At which pressure does the density of BN (P6_3/mmc) reach 2.320 g/cm³, within 0.006 g/cm³? To answer this, we ran rev-vdW-DF2 calculations in VASP. Keep in mind that results exist only at 0, 0.5, 1 and 2 GPa.

The search begins at 0 GPa, with a result of 2.307 g/cm³. So far the result is too low. We know that pressure raises the density, so the search moves to 0.5 GPa. That run gives 2.339 g/cm³. The search ends without a match. The target of 2.320 g/cm³ falls between the results for 0 GPa and 0.5 GPa, two neighbouring settings, and neither comes close enough. The nearest is 0 GPa at 2.307 g/cm³, and a linear estimate puts the target at about 0.20 GPa.